Using CP2K 2026.2 with PBE, the density is calculated for one candidate at a time, to find which of 12 crystals that contain hafnium has a value of 10.00 g/cm³, within 0.30 g/cm³.

The following table gives the mean atomic mass of all candidates, which is known beforehand.

| candidate | mean atomic mass (u) |
|---|---|
| Hf4CN3 (Pm-3m) | 96.00 |
| Hf3CoPd2Ge3 (Amm2) | 113.90 |
| Na5Li3HfO6 (R3) | 27.35 |
| ZrHf2TiO8 (I-4) | 52.01 |
| HfPbS3 (cubic perovskite) | 96.37 |
| BaHf2PbO6 (Pmm2) | 79.75 |
| HfTi2SnO8 (P3m1) | 43.41 |
| YHfCoNi (Pmc2_1) | 96.26 |
| HfTaSi2 (Immm) | 103.90 |
| HfTaSi (Pnma) | 129.17 |
| HfTiN2 (P4/mmm) | 63.59 |
| Hf2SiC (P4/mmm) | 99.27 |

The choice of candidates was guided by a trend seen in earlier results for crystals that contain hafnium: those with a higher mean atomic mass mostly have a higher density.

The first calculation is for Hf3CoPd2Ge3 and gives 11.41 g/cm³. This is too high, so the next candidate has a lower mean atomic mass: Hf2SiC, with 99.27 u. It gives 10.40 g/cm³. A straight line through the two latest results points to a mean atomic mass near 93.48 u. The remaining candidate closest to this is Hf4CN3 (96.00 u). The calculation yields 13.51 g/cm³. With Hf4CN3, the value moved away from the target instead of closer, which shows that the mean atomic mass does not decide everything. The search therefore continues. Since the result is above the target, a crystal with a lower mean atomic mass is chosen next. This is HfTiN2, whose mean atomic mass is 63.59 u, and it gives 9.84 g/cm³. This matches the target of 10.00 g/cm³ within the tolerance, so the search among the crystals ends here.